We look for a crystal with a band gap of 1.35 eV, within 0.10 eV, among 12 crystals that contain sulfur. Each candidate is calculated separately with r2SCAN+D3(BJ)-ATM, using the unnamed plane-wave code. The mean atomic mass is already known for each candidate and is listed in the following table.

```
candidate  structure  mean atomic mass (u)
MoSeS         P6_3mc                    69
SiS2           I-42d                    31
ZrS3          P2_1/m                    47
MgZnSeS         P3m1                    50
Nb3SnS8         Imm2                    54
HfS2            R-3m                    81
TaMoTeS3        P3m1                    83
SrCu2S2       I4/mmm                    56
VWSeS3          P3m1                    68
GaTlCu2S4      I-42m                    66
CuInS2         P-4m2                    61
SnS2          P6_3mc                    61
```

Earlier results for crystals that contain sulfur show that those with a higher mean atomic mass mostly have a smaller band gap. This trend guides the choice of the next candidate.

1. The first candidate is CuInS2, and its band gap comes out as 0.36 eV.
2. The value is below the target. The next candidate therefore has a lower mean atomic mass: ZrS3, at 47 u, gives 1.46 eV.
3. Joining the last two results with a straight line points to a mean atomic mass of about 48 u. Among those still untried, MgZnSeS (50 u) is nearest, and its result is 2.64 eV.
4. The result for MgZnSeS moved away from the target, contrary to the rule of thumb, so the mean atomic mass is evidently not all that counts. The search continues. To bring the value down toward the target, we move to a higher mean atomic mass with SrCu2S2, whose mean atomic mass is 56 u. Its result is 1.33 eV.

The value of 1.33 eV for SrCu2S2 satisfies the target of 1.35 eV, and the search is complete after four runs.